The task is to find the share of Ga replaced by Al for which the mean nearest-neighbour distance of Ga2O3 (R-3c) equals 1.884 Å, allowing 0.003 Å. Runs are done with PBEsol in Quantum ESPRESSO. We are restricted to 0, 25, 50, 75 and 100 %. Any other setting cannot be run.

First run at 100 %: 1.860 Å. A value below the target at the end of the range leaves only one direction open. The run with 50 % comes next and gives 1.883 Å. Inside the tolerance, so search finished. Total: two runs.